**Search among crystals that contain magnesium for a prescribed band gap**

Among 11 crystals that contain magnesium, one with a band gap of 4.650 eV, within 0.100 eV, is sought. The band gap is calculated for one candidate at a time at the HSE06@PBE level with GPAW. The crystal structures had been relaxed beforehand with PBE.

The following table gives the mean atomic mass of each candidate, which is known in advance.

| candidate | structure | mean atomic mass (u) |
|---|---|---|
| MgCdSn2O6 | Cm | 47 |
| MgZn6CdO8 | Cm | 41 |
| Ca2Mg4Bi3P | Cm | 84 |
| Mg2Zn2SeS3 | Pm | 44 |
| Mg3Zn2CdTe6 | P3m1 | 90 |
| Mg2SiSnP4 | I-4 | 40 |
| Ba3MgP2O | P4/mmm | 73 |
| MgZnCl4 | I4_1/amd | 39 |
| Mg3Hg3SeS5 | Cm | 76 |
| Mg2NbAlO6 | R3 | 26 |
| MgZn2O3 | C222_1 | 34 |

For crystals that contain magnesium, it is known from earlier results that the band gap is mostly smaller where the mean atomic mass is higher. This relation is applied when candidates are chosen.

Calculation of the first candidate, MgCdSn2O6, gives 2.694 eV. The result lies below the target, and the next candidate is therefore MgZn2O3, whose mean atomic mass is lower at 34 u. A value of 3.190 eV is obtained. The value falls short of the target, so a candidate with a lower mean atomic mass is chosen. For Mg2NbAlO6 (26 u), 5.686 eV is obtained. The wanted crystal could not be located among the candidates examined. It is inferred from the results and the governing rule that its mean atomic mass lies between 26 u and 34 u, a range in which no untried candidate is found. Across the three runs performed, the closest value, 5.686 eV, was computed for Mg2NbAlO6.